Using PBEsol in the unnamed code, we looked for the strain along [0001] under uniaxial stress at which the transverse strain of Zn (hcp) equals -0.097 % to within 0.030 %. Because runs can only be done at -2, -1, +1 and +2 %, the question has to be settled at one of these settings.

The search begins at -2 %, where the value is 0.346 %. Our current value is too high. Physics points the way here: a crystal that is stretched in one direction usually shrinks across it. Following that, we moved to +1 % and obtained -0.082 %. With that, the result sits within the tolerance of the target, and the search closes after two runs.